**Screening films with (0001) faces that contain silicon for a target ionisation energy**

The target is an ionisation energy of 4.83 eV, within 0.09 eV. There are 9 films with (0001) faces that contain silicon to choose from. Each is calculated in turn with HSE06@PBE in GPAW 26.7.0. The crystal structures were relaxed beforehand with another method, PBE.

Earlier calculations give the band gap of each candidate. The table lists these values.

| candidate | crystal structure | film | band gap (eV) |
|---|---|---|---|
| Si2SO3(0001) | – | 7 Å, S at the surface | 4.0 |
| Si15P2N18(0001) | – | 7 Å, P at the surface | 2.8 |
| Si(0001) | P6_3/mmc | 15.9 Å, H-capped | 1.2 |
| Si15Sb2N18(0001) | – | 7 Å, Sb at the surface | 2.2 |
| Si15As2N18(0001) | – | 7 Å, As at the surface | 1.9 |
| Si3N4(0001) | – | 7 Å, N at the surface | 3.3 |
| MgSiO3(0001) | R-3 | 4.6 Å | 4.8 |
| SiO2(0001) | P3_221 | 7.4 Å | 5.4 |
| Si2SeO3(0001) | – | 7 Å, Se at the surface | 3.4 |

We choose candidates using a trend in earlier results for films with (0001) faces that contain silicon. In these, the ionisation energy is mostly higher when the band gap is larger.

1. For SiO2(0001), the first candidate, the calculated ionisation energy is 9.82 eV.
2. The result is above the target. The next choice is Si(0001), with a smaller band gap of 1.2 eV. It gives 4.82 eV.

This is the crystal we were looking for. No more candidates are needed.